Using r2SCAN in VASP 6.6.1, we calculate the band gap of 12 crystals of space group C2/m one by one until a value of 0.421 eV, within 0.100 eV, is found. Earlier calculations provide the formation energy for every candidate. These values are collected below.

| candidate | formation energy (eV/atom) |
|---|---|
| Tl6Br5Cl | −1.0770 |
| BiSbTe4 | −0.0552 |
| Si3Sn2 | 0.1195 |
| W3MoSi6Ge2 | −0.2203 |
| Ba2Cu3AgO4 | −1.4752 |
| Ti3Mo4 | −0.1209 |
| CaC2 | −0.2168 |
| Li2LaAlO4 | −2.7149 |
| Cd4Te2SeS | −0.4968 |
| GaBiTe3 | 0.0021 |
| Sc2Si2O7 | −3.4774 |
| Zn2As2O7 | −1.4971 |

Earlier results for crystals of space group C2/m show a tendency for the band gap to be smaller when the formation energy is higher. This is used to guide the selection.

1. The first candidate is CaC2, with a band gap of 2.625 eV.
2. This is too high, so a crystal with a higher formation energy comes next: Si3Sn2, whose formation energy is 0.1195 eV/atom. It gives 0.425 eV.

This crystal is therefore the one that was sought, and the search ends after two runs.